My aim was a crystal with a minimum direct gap of 2.34 eV, within 0.20 eV, chosen from 14 crystals of space group R-3. I calculated each candidate's minimum direct gap in turn with PBE0@PBE in GPAW 26.7.0. The atomic positions and cells had been relaxed with PBEsol before I ran these calculations.

Each candidate's mean atomic mass was available before the search:

```
candidate  mean atomic mass (u)
Al2O3                        20
RbSbF6                       40
CaSnB2O6                     28
NaBiO3                       56
CsSbF6                       46
SeICl                        80
NaBiF6                       43
SICl                         65
Al3GaO6                      25
Li8GeO6                      15
KBrF6                        29
Ca3WO6                       40
Ba2SrSeO6                    54
Li8ZrO6                      16
```

To pick the next candidate, I leaned on a pattern seen in earlier results for crystals of space group R-3: where the mean atomic mass is higher, the minimum direct gap is mostly smaller. I began with Li8GeO6 and got 6.71 eV. Since the value is too high, I chose NaBiO3, with a mean atomic mass of 56 u, which is higher. The result is 3.42 eV. Drawing a straight line through the last two results, I expect the target near a mean atomic mass of 69 u. The closest candidate left is SICl, at 65 u, which gives 2.80 eV. The value is too high, so the next candidate has a higher mean atomic mass: SeICl, at 80 u, giving 2.37 eV. This is the crystal I was looking for, and the search ends after four runs.